## Crystals that contain silicon: selecting by mean nearest-neighbour distance

Search among 13 crystals that contain silicon for a mean nearest-neighbour distance of 2.3498 Å, within 0.0300 Å. Each mean nearest-neighbour distance is calculated separately, with rev-vdW-DF2 in CP2K.

The mean atomic mass is known for all of them. It is listed below.

| candidate | structure | mean atomic mass (u) |
|---|---|---|
| SiSnPbC | P3m1 | 92 |
| SiGe | R-3m | 50 |
| Ta4Si3Ge | Pmmm | 110 |
| Si3GeC4 | P3m1 | 26 |
| HfSiC2 | Pmm2 | 58 |
| TaNbWSi6 | Fmm2 | 70 |
| Si6Ge2Sn3C | Cm | 57 |
| Si3GeSnC | Cm | 48 |
| CoSi2 | fluorite | 38 |
| TaSiSb | P4/nmm | 110 |
| TiNbW2Si4 | Pmm2 | 78 |
| Si5GeC4 | I-4 | 26 |
| SiSnC2 | Pmm2 | 43 |

In crystals that contain silicon, the mean nearest-neighbour distance is mostly larger where the mean atomic mass is higher. Earlier results show this, and we use it to choose.

1. Start with TiNbW2Si4. Result: 2.6009 Å.
2. Too high. Next comes a crystal with a lower mean atomic mass, Si6Ge2Sn3C (57 u). Result: 2.3451 Å.

That is close enough to 2.3498 Å. This crystal is the answer.